For Si (diamond), the thickness of a hydrogen-capped film with (110) faces is sought at which the electron affinity comes to 3.29 eV (within 0.03 eV). The runs use PBEsol in GPAW with local orbitals. The accessible settings are limited to 3.8, 5.8, 7.7 and 9.6 Å.

The first run, at 3.8 Å, gives 2.87 eV. With the first run at the edge of the range already too low, the remaining candidates all lie on one side. The next is 7.7 Å, with 3.46 eV. With the target between the results at 3.8 Å and 7.7 Å, the next setting is 5.8 Å, giving 3.28 eV. The target 3.29 eV is met within the tolerance, and the search ends.